At what pressure does ZnS (zinc blende) arrive at a density of 4.47 g/cm³, give or take 0.02 g/cm³? The search below answers this with PBEsol calculations in GPAW 26.7.0. Runs are available at 0, 2.5, 5, 7.5 and 10 GPa and at no other settings.

A first calculation at 0 GPa yields 4.22 g/cm³. It is known that pressure raises the density. Since the value found so far is too low, the search shifts accordingly to 5 GPa, where the result is 4.46 g/cm³. That is within the tolerance, so the search ends there, after two runs.